Searching crystals of the CsCl type that contain silicon for a target density

The search covers 11 crystals of the CsCl type that contain silicon. The goal is a density of 4.2 g/cm³, within 0.3 g/cm³. One by one, candidates get an r2SCAN calculation in VASP 6.6.1. Here are the candidates with their mean atomic mass, which is already known.

| candidate | mean atomic mass (u) |
|---|---|
| MnSi | 41.5 |
| NiSi | 43.4 |
| TiSi | 38.0 |
| CuSi | 45.8 |
| PtSi | 111.6 |
| SiSn | 73.4 |
| PdSi | 67.3 |
| IrSi | 110.2 |
| RuSi | 64.6 |
| CoSi | 43.5 |
| FeSi | 42.0 |

The choice follows a trend seen in earlier results for crystals of the CsCl type that contain silicon. In these crystals, the density mostly rises with the mean atomic mass. A higher mean atomic mass usually means a higher density. We start with FeSi. The result is 6.9 g/cm³. Too high. TiSi has a lower mean atomic mass, namely 38.0 u, so it comes next. It gives 4.2 g/cm³. That is close enough to 4.2 g/cm³. The search among the crystals ends here.